Candidates among crystals of space group C222_1 for a chosen density

The search covers 10 crystals of space group C222_1, and ends when a candidate with a density of 3.521 g/cm³, within 0.200 g/cm³, is found. Each PET-OMat-S calculation is done in UPET. Each candidate's mean atomic mass is available beforehand and is given in the table.

| candidate | mean atomic mass (u) |
|---|---|
| SnPb3C2 | 127 |
| GePb3C2 | 120 |
| AlGa2In2Sb5 | 100 |
| Hg3Te2Se | 156 |
| NaLiGa2Se4 | 61 |
| CO2 | 15 |
| NaLiAl2Se4 | 50 |
| AlIn2Sb3 | 104 |
| Fe3CoB4 | 34 |
| NaLiIn2Se4 | 72 |

Among crystals of space group C222_1, a higher mean atomic mass has mostly gone with a higher density in earlier results. The search uses this to pick the next candidate.

The first candidate is SnPb3C2, with a density of 8.368 g/cm³.

Since this lies above the target, the next candidate is Fe3CoB4, with a lower mean atomic mass of 34 u. It gives 7.051 g/cm³.

As the result is too high, the search moves to a lower mean atomic mass, choosing CO2 (15 u). This gives 2.990 g/cm³.

The search ended without a match. Going by the results so far and the rule that guided the search, the wanted crystal should have a mean atomic mass between 15 u and 34 u, but none of the untried candidates falls within that range. The closest result was that of CO2, at 2.990 g/cm³.